# Tuning the minimum direct gap of MoS2 (R3m) by strain along [11-20] under uniaxial stress

Calculations with PBE, performed in ABINIT, are used to determine the strain along [11-20] under uniaxial stress at which the minimum direct gap of MoS2 (R3m) equals 1.665 eV to within 0.005 eV. The crystal structures used in these calculations had previously been relaxed with PBE+D3(BJ). Calculations are available only at the following settings: 0, +0.8, +1.6 and +2.4 %.

A first calculation is made at 0 % and returns 1.772 eV. The initial calculation was made at an extreme setting and produced a value above the target. This leaves only settings on one side, and the search proceeds to +1.6 %, for which the result is 1.697 eV. According to a linear estimate based on the last two runs, the target should be met at about +2.28 %. At +2.4 %, the nearest setting that can be used, the result is 1.663 eV. This value satisfies the tolerance, and the search therefore ends.